### Identification of a crystal with a target band gap among crystals of space group R3 that contain oxygen

Among 14 crystals of space group R3 that contain oxygen, the one with a band gap of 3.54 eV, within 0.10 eV, was sought. The band gap was calculated for one candidate at a time at the LDA level with SIESTA. The crystal structures had been relaxed beforehand with PBEsol. Values of the mean atomic mass, available for all candidates beforehand, are collected below.

```
candidate    mean atomic mass (u)
AlGaIn2O6                    42.2
ZnSnBi2O6                    69.8
Li2BiSbO6                    44.1
Sc2AlGaO6                    28.3
Ga3InO6                      42.0
Na2NbBiO6                    44.4
ZrTiMn2O6                    34.5
Y3Al4GaO12                   31.8
YAlGaInO6                    39.6
ScTiAlBiO6                   42.5
Li4TaNb3O12                  34.0
Mg2SiGeO6                    24.5
HfTiMn2O6                    43.2
AlIn3O6                      46.7
```

Earlier results for crystals of space group R3 that contain oxygen show that those with a higher mean atomic mass mostly have a smaller band gap. This trend was used to guide the choice of candidates.

The calculation for Li4TaNb3O12, chosen as the first candidate, yielded 3.34 eV. The result lay below the target. Accordingly, a candidate with a lower mean atomic mass was selected, namely Y3Al4GaO12 (31.8 u), which gave 3.55 eV. This crystal is therefore the one that was sought, and the search was ended.